Find the biaxial strain in the (001) plane that brings the volume per atom of NbAlPb2O6 (P4/mmm) to 12.66 Å³ within 0.02 Å³. Calculations use MACE-MPA-0 in MACE 0.3.16. The runs are restricted to -1, 0, +1 and +2 %, and no other settings are available.

At +1 % the result is 12.95 Å³.
So far the result is too high, and stretching a crystal usually gives it more volume. This points to 0 %, where we obtain 12.81 Å³.
A straight line through the last two runs reaches the target at about -1.1 %. The nearest available setting is -1 %, which gives 12.67 Å³.
The result agrees with the target of 12.66 Å³ within the tolerance, so no further runs are needed.

For reference, all of the runs are set out below in the order in which they were made.

\begin{tabular}{lr}
\hline
strain (\%) & volume per atom (Å³) \\
\hline
1 & 12.95 \\
0 & 12.81 \\
-1 & 12.67 \\
\hline
\end{tabular}